At which pressure does the lattice parameter c of AlBiO3 (R3m) come to 6.6317 Å, within 0.0070 Å? Calculations with PBEsol, run in GPAW, are used to answer this. Runs can be performed at the following settings only: 0, 2.5, 5 and 7.5 GPa.

The first run is made at 0 GPa. Result: 6.7283 Å.

The value so far is too high. Since pressure usually shortens the lattice parameters, 2.5 GPa was run next. It gave 6.6776 Å.

A straight line through the two latest results meets the target at about 4.8 GPa. The setting 5 GPa is taken as nearest and gives 6.6321 Å.

This is within the tolerance of the target, and the search ends.